Runs with MACE-MPA-0 in MACE 0.3.16 are to find the pressure at which the mean nearest-neighbour distance of LiZn3B (P6/mmm) is 2.2740 Å, within 0.0030 Å. Runs are possible only at 0, 3, 6, 9 and 12 GPa.

Run 1, at 0 GPa, gives 2.3163 Å. Because pressure usually brings the atoms closer together and the current value is too high, 3 GPa is tried next. It gives 2.3003 Å. The last two points, joined by a straight line, give about 7.9 GPa. Closest available is 9 GPa, giving 2.2734 Å. This lies within tolerance. No further runs are needed.